### Matching a required minimum direct gap within crystals that contain phosphorus

Of 9 crystals that contain phosphorus, which reaches a minimum direct gap of 5.4 eV, within 0.1 eV? Calculations with M06-HF in VASP answer this, one candidate at a time. The structures used here were relaxed with r2SCAN in advance.

Each candidate is listed with its known mean atomic mass:

\begin{tabular}{lr}
\hline
candidate & mean atomic mass (u) \\
\hline
CuPN2 (I-42d) & 30.63 \\
Al2AsP (R3m) & 39.96 \\
InP (zinc blende) & 72.90 \\
Al2PN (Pmc2\_1) & 24.74 \\
Sn2AsP (R3m) & 85.83 \\
B2PN (Pmc2\_1) & 16.65 \\
AlGa2InP4 (P-4m2) & 50.64 \\
Ga2PN (Pmc2\_1) & 46.11 \\
Ga2AsP (R3m) & 61.34 \\
\hline
\end{tabular}

Within crystals that contain phosphorus, earlier results show mean atomic mass and minimum direct gap mostly moving in opposite directions, a higher mean atomic mass with a smaller minimum direct gap. This guides the search. The first candidate is B2PN, with a minimum direct gap of 6.9 eV. This is too high, so the next candidate has a higher mean atomic mass: Al2AsP, with 39.96 u. It gives 7.1 eV. The result for Al2AsP moved away from the target, against the rule of thumb, so mean atomic mass is not all that counts. Since the value is too high, I pick Ga2AsP, whose mean atomic mass is higher at 61.34 u. Result: 6.6 eV. Too high. Next is a crystal with a higher mean atomic mass: InP, at 72.90 u. It gives 5.4 eV. This meets the target within the tolerance, so the search ends here with this crystal.